## Locating the biaxial strain in the (010) plane at which Ca2SiO4 (Pnma) attains a target band gap

Calculations with PBEsol, performed in VASP 6.6.1, are used to determine the biaxial strain in the (010) plane at which the band gap of Ca2SiO4 (Pnma) equals 4.16 eV to within 0.01 eV. Calculations are available only at the following settings: -1.2, 0, +1.2 and +2.4 %.

The initial setting is 0 %. This gives 4.23 eV. As the result exceeds the target and its dependence on the setting is not yet known, a second point is taken at −1.2 %, which gives 4.28 eV. A linear estimate from the two latest runs gives approximately +1.7 %. The nearest available setting is +1.2 %, where the result is 4.16 eV. With this result inside the tolerance, the search is complete after three runs.